For K3Sb (Fm-3m), the question was which pressure would bring the band gap to 1.06 eV, within 0.02 eV. Runs with PBEsol in VASP 6.6.1 were made to settle it. Runs could be carried out only at 0, 0.5, 1 and 1.5 GPa, so the search was restricted to these settings.

Starting at 0 GPa, we found 0.81 eV. With the first run at the end of the available range and its result too low, every remaining candidate lay on one side. We took 0.5 GPa next and obtained 0.94 eV. From the last two runs, a linear estimate put the target at about 0.96 GPa. The nearest setting we could use was 1 GPa. It gave 1.06 eV. This was within the tolerance of the target, and the search ended after three runs.

The following table summarises the runs in the order in which they were done.

| pressure (GPa) | band gap (eV) |
|---|---|
| 0 | 0.81 |
| 0.5 | 0.94 |
| 1 | 1.06 |